A target electron affinity among films that contain aluminium

Which of 13 films that contain aluminium has an electron affinity of 1.71 eV, within 0.05 eV? We calculate the electron affinity one candidate at a time with PBE in GPAW. For each candidate, the band gap from earlier calculations is listed here.

\begin{tabular}{lrrr}
\hline
candidate & crystal structure & film & band gap (eV) \\
\hline
AlGa2SbAs2(010) & Imm2 & 12.5 Å & 0.66 \\
Al2O3(0001) & R-3c & 13.1 Å & 4.75 \\
AlGa3InAs5(010) & Cm & 4.1 Å & 1.65 \\
GaAlP2(11-20) & R3m & 5.8 Å & 0.52 \\
Al3AsP2(010) & Imm2 & 17.8 Å & 1.00 \\
AlInP2(11-20) & R3m & 16.2 Å & 1.27 \\
AlAgSe2(110) & I-42d & 10.7 Å & 1.62 \\
Al2AsP(010) & Cm & 7.9 Å & 1.28 \\
ScAlAs2(11-20) & R-3m & 7.6 Å & 0.15 \\
Al2InSb2As(11-20) & P3m1 & 6.6 Å & 0.27 \\
AlN(110) & zinc blende & 4.7 Å & 1.59 \\
Al2Ga3AsP4(100) & Imm2 & 5.9 Å & 0.51 \\
AlCuS2(110) & I-42d & 9.4 Å & 1.50 \\
\hline
\end{tabular}

Earlier results for films that contain aluminium point to a trend. A larger band gap mostly comes with a smaller electron affinity, so we pick candidates accordingly.

1. The calculation for AlGa3InAs5(010), our first candidate, gives an electron affinity of 3.65 eV.
2. The last value is too high. A larger band gap points to Al2O3(0001), at 4.75 eV, which gives 1.73 eV.

This is the crystal we were looking for, so the search ends here.